The search looks among 12 crystals of three elements for one with a transverse speed of sound of 1.8 km/s, to within 0.1 km/s. Candidates are calculated one after the other with MACE-MPA-0 in MACE 0.3.16.

The candidates and their mean nearest-neighbour distance, as found in earlier calculations, are as follows.

```
candidate     structure  mean nearest-neighbour distance (Å)
TiAl2Co             R3m                                 2.58
Ta2AgAu            Pmmm                                 2.83
Ta2SiC           P4/mmm                                 2.39
Mg2TaPt3         P4/mmm                                 2.78
TaNb3O8            Pmmm                                 2.02
Zn2CdTe3         Cmc2_1                                 2.72
Mg2In2O5       P6_3/mmc                                 2.05
TiIrAs     half-Heusler                                 2.58
TaNb7C8            Fmm2                                 2.28
Al3SbAs2           Imm2                                 2.50
Na2TiO3            Immm                                 2.08
Ta2NbC3          Pmc2_1                                 2.18
```

The choice is guided by a trend seen in earlier results for crystals of three elements: those with a larger mean nearest-neighbour distance mostly show a lower transverse speed of sound. The first candidate is Mg2TaPt3, with a transverse speed of sound of 2.3 km/s. Since the value is too high, the search turns to a larger mean nearest-neighbour distance, choosing Ta2AgAu (2.83 Å). It gives 1.9 km/s. This crystal is the one that was looked for, so the search ends after two runs.